Task: among 10 crystals of space group R3m that contain sulfur, find one with a formation energy of -0.8126 eV/atom (tolerance 0.0200 eV/atom). Method: PET-MAD-S 1.6+D3(BJ), in UPET 0.3.1, one candidate per run.

The mean nearest-neighbour distance of each candidate is known from earlier calculations:

| candidate | mean nearest-neighbour distance (Å) |
|---|---|
| KGaTeS | 2.483 |
| Zn5Se2S3 | 2.351 |
| NaGaTeS | 2.406 |
| LiGaTeS | 2.352 |
| ZnCdSeS | 2.402 |
| ZnAlPS | 2.308 |
| Cd7Se2S5 | 2.551 |
| GaCuTeS | 2.340 |
| Zn2Cd3Se2S3 | 2.451 |
| BiSbS3 | 2.729 |

The choice is guided by earlier results for crystals of space group R3m that contain sulfur, in which those with a larger mean nearest-neighbour distance mostly also have a higher formation energy.

Run 1, KGaTeS: -0.8527 eV/atom. Below the target, so the choice moves to a larger mean nearest-neighbour distance. Cd7Se2S5 (2.551 Å) gives -0.8159 eV/atom. The target is -0.8126 eV/atom, and this crystal meets it. Total: two runs.